## Pressure and the lattice parameter c of LaYGa4Pt4 (P4mm)

This section records a search for the pressure at which the lattice parameter c of LaYGa4Pt4 (P4mm) equals 10.62 Å to within 0.01 Å. All runs used PBEsol in the unnamed code. I can only run the calculation at the following settings: 0, 4, 8, 12 and 16 GPa.

At 16 GPa, the first run gives 10.44 Å.

So far the value is too low. Since pressure usually shortens the lattice parameters, I moved to 12 GPa, which gives 10.50 Å.

A straight line through the last two runs reaches the target at about 4.0 GPa. The nearest setting available is 4 GPa, which gives 10.62 Å.

This is within the tolerance, so I ended the search here.